This section describes a search over 9 crystals that contain oxygen. The target is a maximum zone-centre phonon frequency without LO shift of 458.43 cm⁻¹, with a tolerance of 30.00 cm⁻¹, and each maximum zone-centre phonon frequency without LO shift is computed with r2SCAN in the unnamed code, one candidate at a time.

The table below gives the mean nearest-neighbour distance for each candidate, taken from earlier calculations.

| candidate | mean nearest-neighbour distance (Å) |
|---|---|
| Sr2Sb2S3O2 (C2/m) | 2.3260 |
| Ag2O (Pn-3m) | 2.0597 |
| Ba2GeO4 (I4/mmm) | 2.1531 |
| Li3PO4 (Pnma) | 1.6845 |
| ThO2 (fluorite) | 2.4256 |
| Sb2SeO2 (I4/mmm) | 2.4390 |
| NbAlO4 (C2/m) | 1.8586 |
| CsNO (Amm2) | 1.8896 |
| MgHfO3 (R3c) | 2.0335 |

In crystals that contain oxygen, as earlier results show, the maximum zone-centre phonon frequency without LO shift mostly decreases as the mean nearest-neighbour distance becomes larger. This served as our guide in the search. Our first candidate, Sb2SeO2, gives a maximum zone-centre phonon frequency without LO shift of 420.10 cm⁻¹. Since the value is too low, the next choice is Sr2Sb2S3O2, with a smaller mean nearest-neighbour distance of 2.3260 Å. Its result is 647.21 cm⁻¹. The next candidate is chosen with a straight line through the last two results, which meets the target at a mean nearest-neighbour distance of about 2.4199 Å. This is closest to ThO2 (2.4256 Å), which gives 450.56 cm⁻¹. The search stops at ThO2, whose result of 450.56 cm⁻¹ meets the target. It took three runs in all.